We want to find the pressure at which Sn (I4_1/amd) has a mean nearest-neighbour distance of 3.072 Å, give or take 0.004 Å. The runs use MACE-MPA-0 in MACE 0.3.16. For this question the available settings are 0, 1, 2 and 3 GPa. Intermediate values cannot be run.

We start at 1 GPa and obtain 3.063 Å.

The result so far is too low, and pressure usually brings the atoms closer together. On that basis the search continues with 0 GPa, which returns 3.084 Å.

Between the neighbouring settings 0 GPa and 1 GPa the result crosses the target of 3.072 Å, but neither run is within the tolerance. We therefore report the closer one, 1 GPa, with 3.063 Å. A straight line through the two results suggests the target lies at about 0.6 GPa.